### Steering the lattice parameter a of NbPI (P-6m2) with the pressure

The lattice parameter a of NbPI (P-6m2) should come to 3.5027 Å, within 0.0040 Å. The question is which pressure achieves this, and rev-vdW-DF2 calculations in VASP settle it. Runs were possible at a fixed set of values, namely 0, 0.5, 1, 1.5 and 2 GPa.

The search begins at 0 GPa, which gives 3.7150 Å. A known effect guides the next step: pressure usually shortens the lattice parameters. The value so far is too high. So the search moves to 1 GPa. That run gives 3.5011 Å. It lies within the tolerance of the target. No further run is needed.